## BaSrPt2O6 (P-6m2): lattice parameter a controlled by pressure

This entry determines the pressure at which the lattice parameter a of BaSrPt2O6 (P-6m2) reaches 5.357 Å, within 0.007 Å, using PBEsol calculations in VASP 6.6.1. The data cover the settings 0, 2.5, 5 and 7.5 GPa and no others.

The first run, at 0 GPa, gives 5.500 Å. At this point the value is too high. From physics, pressure usually shortens the lattice parameters, so 5 GPa comes next, with a result of 5.398 Å. Drawing a straight line through the two latest results puts the target near 7.0 GPa. At 7.5 GPa, the nearest setting, the result is 5.356 Å. With that, the result lies within the tolerance, and the search stops after three runs.